Among 10 crystals that contain carbon, the one with a longitudinal speed of sound of 6.096 km/s, within 0.100 km/s, was sought by calculating one candidate after another with SevenNet-l3i5 in SevenNet. For every candidate, the table below gives the mean atomic mass, which was known beforehand.

```
candidate         mean atomic mass (u)
Nb2CrCN2 (Immm)                   46.3
NbSi7C8 (R3m)                     24.1
TaSiC2 (P6_3mc)                   58.3
WMoC (I-4m2)                      97.3
Ta2GeC (P3m1)                    111.6
HfTa2C3 (I4/mmm)                  96.1
Hf2TaNb2C5 (R3m)                  78.4
MgTaInC (P-6m2)                   83.0
ZrSiC2 (P6_3mc)                   35.8
HfVSiC (R3m)                      67.4
```

Among crystals that contain carbon, a higher mean atomic mass has mostly gone along with a lower longitudinal speed of sound in earlier results, which served as a guide in this search.

The first calculation, for Hf2TaNb2C5, gives a longitudinal speed of sound of 6.718 km/s. Since the result lies above the target, the next candidate has a higher mean atomic mass. It is HfTa2C3, at 96.1 u, and it gives 6.072 km/s. That matches 6.096 km/s within the tolerance, so this crystal is the one being looked for.